This search looks for the pressure at which the band gap of Ba2Na2H3F3 (P-4m2) hits 3.39 eV to within 0.01 eV, using PBEsol as implemented in VASP. Runs are possible only at 0, 3, 6 and 12 GPa.

Starting point: 0 GPa, which gives 3.29 eV. Because the first run already used an extreme setting and its value was too low, the search can only move in one direction. We tried 3 GPa next, which gives 3.40 eV.

That meets the target of 3.39 eV within the tolerance, so no further runs are needed. By interpolation between the runs, 3.39 eV exactly corresponds to about 2.73 GPa.